In this example we ask at which biaxial strain in the (100) plane the minimum direct gap of Si6GeC7 (I-4m2) reaches 1.88 eV, within 0.01 eV. We answer the question with calculations using GFN1-xTB in tblite 0.8.0. It should be mentioned that the crystal structures were taken from an earlier relaxation with PBE. In the present case, a calculation can be run at -3, -2, -1 and 0 % only.

We begin at 0 % and obtain 2.12 eV. Since the first run sat at the edge of the available settings and its value was too high, the remaining settings all lie on one side. Of these, -1 % is tried next and gives 2.06 eV.

Since the last step brought us closer without reaching the target, we continue in the same direction to -3 %. The result is 1.88 eV. Since this value is close enough to the target of 1.88 eV, the search is complete. It took three runs.